## A crystal with a wanted minimum direct gap among crystals that contain silicon

Problem: which of 15 crystals that contain silicon has a minimum direct gap of 4.71 eV, within 0.20 eV? The minimum direct gap is calculated for one candidate at a time with TASK in GPAW 26.7.0. All geometries come from an earlier relaxation with PBEsol.

We start from the mean atomic mass, which is known for all candidates:

| candidate | structure | mean atomic mass (u) |
|---|---|---|
| GeSiO3 | cubic perovskite | 29.7 |
| Si5Ge | P3m1 | 35.5 |
| Si7Ge | P-4m2 | 33.7 |
| Si4GeSn | I-4m2 | 50.6 |
| Si3N4 | I-43d | 20.0 |
| SiGe | zinc blende | 50.4 |
| SiGePbN4 | I2_12_12_1 | 52.0 |
| Si4PbC5 | I-4m2 | 38.0 |
| SiSn | zinc blende | 73.4 |
| SiGeO4 | Cmmm | 27.5 |
| Si3Ge | P-6m2 | 39.2 |
| Au2HgSiTe3S | Cm | 129.7 |
| Mg2SiGeN4 | I-4 | 25.7 |
| Ag2HgSiTe3S | Cm | 107.4 |
| Si7Sn | R3 | 39.4 |

To guide the choice, we use a trend from earlier results for crystals that contain silicon: those with a higher mean atomic mass mostly have a smaller minimum direct gap.

We begin with Si3Ge and obtain 1.49 eV.

To bring the value up, the next candidate has a lower mean atomic mass: Si3N4 (20.0 u). It returns 5.88 eV.

From a linear estimate, the target corresponds to a mean atomic mass near 25.1 u. The closest remaining crystal is Mg2SiGeN4, at 25.7 u, and its result is 5.03 eV.

Too high, then. Next is GeSiO3, whose mean atomic mass of 29.7 u is higher, and it yields 3.35 eV.

Too low, then. Next is SiGeO4, whose mean atomic mass of 27.5 u is lower, and it yields 4.76 eV.

Here we have found the crystal in question, and no further run is needed.